Finding the share of W replaced by Mo that gives VW3S8 (Pmm2) the wanted lattice parameter b

The question for VW3S8 (Pmm2) is which share of W replaced by Mo puts its lattice parameter b at 12.12 Å, allowing 0.01 Å either way. We find out with r2SCAN+D3(BJ) calculations in VASP 6.6.1. Calculations were possible only at 0, 33.3, 66.7 and 100 %.

The first run, at 33.3 %, gives 12.18 Å. That is too high, and one run does not tell us which way to go, so a second run follows at 66.7 %. It gives 12.14 Å. The direction was right, the step too small. At 100 %, further on, the result is 12.12 Å. The result is within the tolerance, so the search is complete after three runs in total.